## The change in volume per atom of Cs2InAgBr6 (Fm-3m) as a function of pressure

To pin down the pressure at which Cs2InAgBr6 (Fm-3m) had a change in volume per atom of -11.689 %, within 0.500 %, a series of PET-MAD-S 1.6 runs was made in UPET 0.3.1. Only a fixed set of settings was available for the simulations: 1.5, 3, 4.5 and 6 GPa.

At 3 GPa, the starting point, the result was -8.636 %. That was too high, and a single run could not show which way to go, so a second run followed at 1.5 GPa. It gave -4.920 %. Drawing a straight line through the two latest results suggested about 4.2 GPa. The nearest setting, 4.5 GPa, gave -11.618 %. That was close enough to -11.689 %, and the search ended after three runs.

For reference, the runs appear below in the sequence in which they were performed.

| pressure (GPa) | change in volume (%) |
|---|---|
| 3 | -8.636 |
| 1.5 | -4.920 |
| 4.5 | -11.618 |